# Screening crystals that contain titanium by volume per atom

This search goes through 11 crystals that contain titanium to find one with a volume per atom of 12.761 Å³ within 0.200 Å³. Candidates are calculated one by one using PBE in GPAW. Each candidate comes with a known mean atomic mass, listed below.

<table>
<tr><th>candidate</th><th>mean atomic mass (u)</th></tr>
<tr><td>BaTi2SnO6 (P4mm)</td><td>44.78</td></tr>
<tr><td>TiAl2CoNi2 (P3m1)</td><td>46.36</td></tr>
<tr><td>Ti3VO8 (Cm)</td><td>26.88</td></tr>
<tr><td>HfTiTaN3 (P3m1)</td><td>74.89</td></tr>
<tr><td>TiMoSe2 (P-3m1)</td><td>75.44</td></tr>
<tr><td>TiO2 (P2_1/c)</td><td>26.62</td></tr>
<tr><td>HfTiPb2S6 (Pmm2)</td><td>83.31</td></tr>
<tr><td>HfTi2NbSi4 (Pmmm)</td><td>59.93</td></tr>
<tr><td>Ti2PdSi3 (C222)</td><td>47.73</td></tr>
<tr><td>BaSrTi2O6 (I4mm)</td><td>41.67</td></tr>
<tr><td>Ti7V (P-6m2)</td><td>48.25</td></tr>
</table>

The choice is guided by what earlier results show for crystals that contain titanium: where the mean atomic mass is higher, the volume per atom is mostly larger as well.

1. We start with Ti2PdSi3, which gives 14.759 Å³.
2. The value is above the target, so we go to a lower mean atomic mass. BaSrTi2O6, with 41.67 u, gives 12.871 Å³.

That matches the target within the tolerance, and the search ends with this crystal.